At which strain along [010] under uniaxial stress does the transverse strain of Li5PS4Cl2 (Amm2) come to -0.23 %? We accept results within 0.04 %. The calculations use PBE in Quantum ESPRESSO. The runs are limited to -1.5, -0.75, +0.75 and +1.5 %.

We start at -0.75 %. The result is 0.21 %. The value so far is too high. We know that a crystal that is stretched in one direction usually shrinks across it. So the next run used +0.75 %. It gave -0.21 %. That is close enough to the target of -0.23 %. The search stops here.